This entry records the search for a crystal, among 12 indium-doped crystals, with a change in volume per atom of 4.28 %, within 0.10 %. The change in volume per atom is calculated with r2SCAN in the unnamed plane-wave code, one candidate at a time.

The following table lists the distance to the site's neighbours of the candidates, taken from previous calculations.

```
candidate,crystal structure,defect,mean distance to neighbours (Å)
Ni2SiGe,P2_1/m,"In-doped, cell of 32 atoms",2.53
MnZn4Se5,R3m,"In-doped, cell of 30 atoms",2.72
Si2Ge3Sn5,R3m,"In-doped, cell of 30 atoms",2.75
Cu2HgSnSe4,I-42m,"In-doped, cell of 40 atoms",2.61
SiSn5,P-3m1,"In-doped, cell of 36 atoms",2.73
IrSn2,fluorite,"In-doped, cell of 24 atoms",2.79
KHgAs,P6_3/mmc,"In-doped, cell of 24 atoms",2.64
PbO2,Pbcn,"In-doped, cell of 24 atoms",2.16
SrSiO3,C2/c,"In-doped, cell of 30 atoms",2.02
SiGe3,P-4m2,"In-doped, cell of 64 atoms",2.57
Zn3Ga2Se6,R3,"In-doped, cell of 33 atoms",2.71
ZrGeO4,P4/nbm,"In-doped, cell of 24 atoms",2.05
```

The search is guided by earlier results for indium-doped crystals: in these, a larger distance to the site's neighbours is mostly accompanied by a smaller change in volume per atom.

In-doped SiSn5 is taken as the starting candidate, and its change in volume per atom is found to be -0.28 %. This lies below the target. With its smaller distance to the site's neighbours of 2.05 Å, In-doped ZrGeO4 is calculated next and gives 4.24 %. With this result inside the tolerance, the crystal sought has been found after two runs.